For MgAg2GeSe4 (I-4) I look for the strain along [100] under uniaxial stress that brings the volume per atom to 25.02 Å³ within 0.01 Å³. The runs are B1WC calculations done in VASP. Calculations can be done at -0.8, 0, +0.8 and +1.6 % and at no other settings.

The first run, at 0 %, gives 25.05 Å³. I next try -0.8 %, because the current value is too high and stretching a crystal usually gives it more volume. The run gives 25.02 Å³. The result falls inside the tolerance, and I stop the search at this point.